**Finding the biaxial strain in the (11-20) plane at which MoN (P6_3/mmc) reaches a target volume per atom**

This search targets a volume per atom of 9.801 Å³ (within 0.009 Å³) for MoN (P6_3/mmc) by varying the biaxial strain in the (11-20) plane. All runs use r2SCAN in the unnamed code. The settings available to me were -1.5, -1, -0.5 and 0 %, and I have no results in between.

At 0 %, the first calculation yields 9.987 Å³.
At this point my result was too high. It is known that stretching a crystal usually gives it more volume, so the next setting I chose was -1 %, and it yielded 9.859 Å³.
Following a straight line through the last two runs, the target should lie near -1.45 %. The nearest available setting, -1.5 %, gives 9.797 Å³.
The result agrees with 9.801 Å³ within the tolerance, which concluded the search. In total I made three runs.